Here we look for a crystal with a maximum zone-centre phonon frequency without LO shift of 145 cm⁻¹, within 20 cm⁻¹, among 14 crystals that contain indium. One candidate at a time is calculated with LDA using CP2K. Before we start, let's look at the mean nearest-neighbour distance of each candidate, as found in earlier calculations.

```
candidate	structure	mean nearest-neighbour distance (Å)
GaInSe3	R32	2.5981
AlInP2	P-4m2	2.4026
ScGaIn2O6	R3	2.0173
GaIn2As3	I-4m2	2.5370
Al2InSb2As	Cm	2.5467
Al2GaIn3P6	P3m1	2.4089
AgInTe2	P-42_1m	2.8304
In3Br2Cl	P-6m2	3.1406
InI	Cmcm	3.1816
InTe	R3m	2.7868
GaIn3Se4	P3m1	2.5828
InS	P-6m2	2.5041
GaInCu2O4	P-3m1	1.8890
InN	wurtzite	2.1470
```

Since earlier results for crystals that contain indium show that a larger mean nearest-neighbour distance mostly comes with a lower maximum zone-centre phonon frequency without LO shift, the mean nearest-neighbour distance gives us a hint about where to look. Starting with InTe, the calculation yields 208 cm⁻¹. The value lies above the target. A crystal with a larger mean nearest-neighbour distance is therefore next: In3Br2Cl, whose mean nearest-neighbour distance is 3.1406 Å. It gives 154 cm⁻¹. This is the crystal we were looking for, so the search is finished.